Which of the crystals of four elements has the wanted volume per atom

The question was which of 12 crystals of four elements reaches a volume per atom of 14.56 Å³ within 0.50 Å³, and we answered it by calculating one candidate at a time with LDA in VASP 6.6.1.

We already had the mean atomic mass of each candidate, listed here.

\begin{tabular}{lr}
\hline
candidate & mean atomic mass (u) \\
\hline
LaNbSi2O8 (I-4m2) & 34.66 \\
CoNi2PdGe4 (Pm) & 71.66 \\
Ti2Fe4SnC (P4/mmm) & 56.23 \\
FeCoNiPt (P2/m) & 92.14 \\
Li3ZnPt3Sn (Pmm2) & 98.77 \\
Zn2SiGeN4 (P2\_1) & 35.94 \\
Al6SbAs3N2 (P3m1) & 44.70 \\
NaNbAg2S4 (I-42m) & 57.48 \\
BiSb3Te4S2 (Cm) & 114.88 \\
Sc2Ru2AsP (P-6) & 66.32 \\
Sr2ZrRuO6 (I4/m) & 46.35 \\
GaIn5As2P4 (Pm) & 76.46 \\
\hline
\end{tabular}

In earlier results for crystals of four elements, the volume per atom was mostly larger where the mean atomic mass was higher. The search uses this as a guide.

A first calculation for FeCoNiPt yields a volume per atom of 11.65 Å³.

Since the result is too low, we chose Li3ZnPt3Sn, whose mean atomic mass is higher at 98.77 u, and obtained 14.38 Å³.

This is within the tolerance, so the crystal sought has been found after two runs.